Searching crystals that contain germanium for a given maximum zone-centre phonon frequency without LO shift

Which of these 13 crystals that contain germanium has a maximum zone-centre phonon frequency without LO shift of 817.1 cm⁻¹? We accept anything within 20.0 cm⁻¹ and check candidates one by one with SevenNet-l3i5 calculations in SevenNet.

Earlier calculations give us the mean nearest-neighbour distance of every candidate, as listed here:

| candidate | structure | mean nearest-neighbour distance (Å) |
|---|---|---|
| CoPdGe | P-62m | 2.432 |
| TiNbSi3Ge | C2 | 2.582 |
| NbGeC2 | P3m1 | 2.036 |
| TaSi3Ge2C2 | Pm | 2.025 |
| Co3NiSi3Ge | R3 | 2.346 |
| Pd3PtGe2Sn2 | Pm | 2.616 |
| CdGe2Te3 | P-3m1 | 3.014 |
| NbW3Si6Ge2 | C2/m | 2.643 |
| Co2Ni2SiGe3 | Pm | 2.327 |
| Ir2SiGe | Pmn2_1 | 2.474 |
| Ge2Pb5C3 | P3m1 | 2.524 |
| W2Si3Ge | Amm2 | 2.639 |
| Si4Ge3SnC2 | Cm | 2.072 |

For crystals that contain germanium, earlier results suggest that a larger mean nearest-neighbour distance mostly goes with a lower maximum zone-centre phonon frequency without LO shift. That tells us which candidate to try.

Our first choice is Co2Ni2SiGe3, and we get 371.8 cm⁻¹. With the value below the target, TaSi3Ge2C2 is tried next for its smaller mean nearest-neighbour distance of 2.025 Å. The result is 822.4 cm⁻¹. This is the crystal we were looking for, so the search ends here.